# Searching crystals of space group P4/mmm for a desired mean nearest-neighbour distance

The question here is which of 10 crystals of space group P4/mmm has a mean nearest-neighbour distance of 2.149 Å to within 0.004 Å. We calculate the mean nearest-neighbour distance candidate by candidate with SevenNet-l3i5, using SevenNet 0.13.0. The mean atomic mass is already known for every candidate and is listed below.

| candidate | mean atomic mass (u) |
|---|---|
| Ca2TiRuO6 | 32.5 |
| Ba2NbRuO6 | 56.5 |
| NbSF2 | 40.7 |
| Ca3CdO4 | 37.1 |
| Hf2InAgO6 | 67.6 |
| La2ZnSnO6 | 55.8 |
| Hf2InCuO6 | 63.1 |
| CsLaP2O7 | 40.5 |
| Ba2HfCrO6 | 60.1 |
| Hf2InAuO6 | 76.5 |

For crystals of space group P4/mmm, earlier results indicate that the mean nearest-neighbour distance is mostly larger where the mean atomic mass is higher. We rely on this when choosing candidates. The first candidate is Hf2InAgO6, with a mean nearest-neighbour distance of 2.198 Å. To bring the result down, we pick a crystal with a lower mean atomic mass, namely Ba2HfCrO6 (60.1 u), and obtain 2.178 Å. Since the value is too high, the next candidate should have a lower mean atomic mass. We chose Ba2NbRuO6, with 56.5 u, and found 2.188 Å. The result for Ba2NbRuO6 moved away from the target, against the rule of thumb, so the mean atomic mass is not all that matters here. We continue the search. Since the value is too high, the next candidate should have a lower mean atomic mass. We chose La2ZnSnO6, with 55.8 u, and found 2.150 Å. This is close enough to 2.149 Å to satisfy the tolerance, and we take this crystal as the result.